Finding a chosen maximum zone-centre phonon frequency without LO shift among crystals of space group R-3m

Here we look for a crystal among 12 crystals of space group R-3m with a maximum zone-centre phonon frequency without LO shift of 468 cm⁻¹, within 40 cm⁻¹, calculating the maximum zone-centre phonon frequency without LO shift with MACE-MPA-0 in MACE candidate by candidate. From earlier calculations, the candidates have the following values of volume per atom.

```
candidate   volume per atom (Å³)
Ti2FePt3                    15.8
Li2Pd3SN8                   10.5
YNbC2                       13.4
Pb2SeS                      28.7
ThB2C                       12.5
ZrSnH4                       9.7
TaVGe2                      16.6
Y2ScAlN4                    12.3
AuSbO2                      17.7
Mn2GaCo4Sn                  12.7
NiPdSi4                     14.9
Zr2V3Mn                     16.0
```

Earlier results for crystals of space group R-3m show that those with a larger volume per atom mostly have a lower maximum zone-centre phonon frequency without LO shift, which helps guide the choice.

The search starts with ZrSnH4, which gives 1334 cm⁻¹. To bring the value down, a crystal with a larger volume per atom is needed. AuSbO2, with a volume per atom of 17.7 Å³, gives 451 cm⁻¹. This is the crystal that was being looked for, so the search ends here.